The target was a median optical transition energy of 6.58 eV for W3MoO12 (I4mm), within 0.02 eV, reached by varying the strain along [100] under uniaxial stress. The calculations used HSE06 in VASP. Runs were possible only at -2.4, -1.2, 0, +1.2 and +2.4 %.

Run 1 was made at +2.4 % and gave 6.23 eV. The search opened at an extreme setting. The value there was under the target, so the next run moved inward to 0 %, which yielded 6.51 eV.

The direction was right, the step too small. The next run, at -2.4 %, gave 6.76 eV. A straight line through the last two runs reached the target at about -0.7 %. The nearest available setting, -1.2 %, gave 6.63 eV. The target, 6.58 eV, was bracketed by -1.2 % and 0 % but not reached within the tolerance by either. Of the two, -1.2 % was closer and gave 6.63 eV. On a straight line between the results, the target fell at about -0.7 %.